Which of the 11 crystals with the Heusler structure has a volume per atom of 12.19 Å³, within 0.20 Å³? We calculate the volume per atom of one candidate after another with optB88-vdW in VASP 6.6.1.

The mean atomic mass is already known for every candidate and is listed below:

| candidate | mean atomic mass (u) |
|---|---|
| LiAlAg2 | 62.42 |
| LiPt2Sn | 128.95 |
| LiAg2Sn | 85.35 |
| VAlNi2 | 48.83 |
| TiTaW2 | 149.12 |
| TiAlNi2 | 48.06 |
| LiRh2As | 71.92 |
| AlGaRu2 | 74.71 |
| LiInAg2 | 84.38 |
| HfAlNi2 | 80.71 |
| ZrAlNi2 | 58.90 |

Since earlier results for crystals with the Heusler structure show that a higher mean atomic mass mostly comes with a larger volume per atom, we choose the next candidate with this in mind.

1. We start with LiPt2Sn and obtain a volume per atom of 16.09 Å³.
2. The result is too high, so we pick LiRh2As, which has a lower mean atomic mass of 71.92 u. Its calculation gives 13.14 Å³.
3. On a straight line through the last two points, the target corresponds to a mean atomic mass of about 53.55 u. We therefore take VAlNi2, whose mean atomic mass of 48.83 u is the closest left, and obtain 12.13 Å³.

We have therefore found the crystal in question and can stop here.